Calculations with PBEsol in VASP are used to determine the biaxial strain in the (0001) plane at which the volume per atom of GaIn5As5P (P3m1) equals 27.111 Å³, within 0.060 Å³. Calculations can be carried out at the following settings only: -1.5, -0.75, 0, +0.75 and +1.5 %.

The search is begun at −1.5 %, where 26.291 Å³ is found. The next setting is fixed by the observation that stretching a crystal usually gives it more volume. As the present value is too low, the run is made at −0.75 %. It gives 26.575 Å³.

A straight line through the last two runs reaches the target at about +0.67 %. The nearest available setting is +0.75 %, which gives 27.142 Å³. This is within the tolerance, and the search is ended.